Identification of a crystal with a specified transverse speed of sound among crystals of three elements

This section describes a search among 8 crystals of three elements for a transverse speed of sound of 4.092 km/s, with a tolerance of 0.100 km/s. Calculations are performed with PET-MAD-S 1.6 in UPET 0.3.1, one candidate at a time. The mean atomic mass of each candidate is already known and is listed in the following table.

| candidate | mean atomic mass (u) |
|---|---|
| HfSi4C5 (Cm) | 35.09 |
| Hf2SeS (Imm2) | 117.00 |
| ScHfB2 (Pmc2_1) | 61.27 |
| InWO3 (cubic perovskite) | 69.33 |
| TaNbPd2 (Pccm) | 121.67 |
| IrTeSe (Pmn2_1) | 132.93 |
| ScCuTe2 (I-42d) | 90.93 |
| Ag3Au3Sn2 (Pmn2_1) | 143.99 |

For crystals of three elements, it is known from earlier results that a higher mean atomic mass is mostly accompanied by a lower transverse speed of sound. This trend is used to select the next candidate.

For IrTeSe, the first candidate, the calculated transverse speed of sound is 2.142 km/s. A lower mean atomic mass is sought in the next candidate because the last result lies below the target. This leads to InWO3, with 69.33 u, which gives 3.264 km/s. The last result falls short of the target. A candidate with a lower mean atomic mass is therefore calculated: HfSi4C5 (35.09 u), which yields 4.789 km/s. Drawing a straight line through the last two points, the target should sit near a mean atomic mass of 50.74 u. ScHfB2 is nearest among those left, with 61.27 u, and comes out at 3.606 km/s. The search was ended at this stage. According to the guiding rule and the values computed so far, a mean atomic mass between 35.09 u and 61.27 u would be required. None of the untried candidates has a mean atomic mass in that range. The closest value, 3.606 km/s, was obtained for ScHfB2.